## Search over strain along [0001] under uniaxial stress for a wanted minimum direct gap of InAlN2 (P3m1)

The strain along [0001] under uniaxial stress at which the minimum direct gap of InAlN2 (P3m1) reaches 0.948 eV, within 0.006 eV, was determined by calculations with PBEsol in FLEUR MaX-R8.1. Runs can only be carried out at the following settings: 0, +0.5, +1 and +1.5 %.

The first run, at +1.5 %, gave 0.823 eV. Since the first run already used an extreme setting and its value came out too low, the search could only continue in one direction. The next run was made at +1 %, which gave 0.866 eV. A linear estimate from the last two runs puts the target at about +0.05 %, so the nearest setting available, 0 %, was used next. It gave 0.948 eV. With this result the target of 0.948 eV is reached within the tolerance, and the search was ended after three runs.